At which biaxial strain in the (001) plane does the in-plane stress of SiO2 (rutile) come to 5.60 GPa, within 1.00 GPa? This was determined from SevenNet-l3i5 calculations performed in SevenNet. Runs are available at -2.4, -1.2, +1.2 and +2.4 % and at no other settings.

An initial calculation at -1.2 % returned -6.09 GPa.

It is known that more stretching needs more tensile stress. With the current value too low, the search moved to +1.2 %, where the result was 5.42 GPa.

The result is within the tolerance, and no further runs were needed. In total the search took two runs.